We want to find the share of Ge replaced by Si at which Ge2SnN4 (Pm) has a formation energy of 0.0447 eV/atom, within 0.0300 eV/atom. To find it, we use calculations with PBEsol, carried out in GPAW 26.7.0. Calculations are available only at the following settings: 0, 25, 50, 75 and 100 %.

A first run at 100 % yields -0.5616 eV/atom. Since the first run already sat at one end of the range of settings and its value was too low, the remaining candidates all lie on one side of it. Of these, 50 % comes next, and it gives -0.2811 eV/atom.

The change was in the right direction but not large enough. So we move further, to 25 %, which gives -0.1029 eV/atom. A straight line through the last two runs reaches the target at about 4 %. The nearest available setting is 0 %, which gives 0.0358 eV/atom. The search therefore ends after four runs, since the result is within the tolerance.

All the runs discussed so far appear in the table below, listed in the order they were done.

| share replaced (%) | formation energy (eV/atom) |
|---|---|
| 100 | -0.5616 |
| 50 | -0.2811 |
| 25 | -0.1029 |
| 0 | 0.0358 |